Using PBE in VASP 6.6.1, we calculate the ionisation energy of 9 sheets that contain bromine one by one until we find an ionisation energy of 7.169 eV within 0.090 eV. The table below lists the band gap for each candidate, taken from earlier calculations.

<table>
<tr><th>candidate</th><th>band gap (eV)</th></tr>
<tr><td>SnBrN</td><td>1.3</td></tr>
<tr><td>SnPbI2Br2</td><td>2.0</td></tr>
<tr><td>H3BrO</td><td>5.2</td></tr>
<tr><td>MgSnBr6</td><td>2.1</td></tr>
<tr><td>Cu2Te4BrCl</td><td>0.9</td></tr>
<tr><td>GaAuBr4</td><td>0.7</td></tr>
<tr><td>GaAgBr4</td><td>1.4</td></tr>
<tr><td>GaCuBr4</td><td>0.4</td></tr>
<tr><td>MnBr2</td><td>1.6</td></tr>
</table>

Previous results for sheets that contain bromine indicate that the ionisation energy is mostly higher when the band gap is larger. That helps us choose among the candidates.

We start with Cu2Te4BrCl and obtain 5.179 eV. As the value falls short of the target, the next candidate is chosen with a larger band gap. This is H3BrO (5.2 eV), which yields 7.487 eV. The value exceeds the target, so MgSnBr6, with a smaller band gap of 2.1 eV, comes next and gives 7.322 eV. The value exceeds the target. Next is SnPbI2Br2, with a smaller band gap, namely 2.0 eV. The calculation gives 6.252 eV. So the search finds nothing. Taken together, the results and the search rule say the band gap of the wanted crystal should lie between 2.0 eV and 2.1 eV. When we check the candidates still left, none lies in that range. For the record, the best result was 7.322 eV, for MgSnBr6.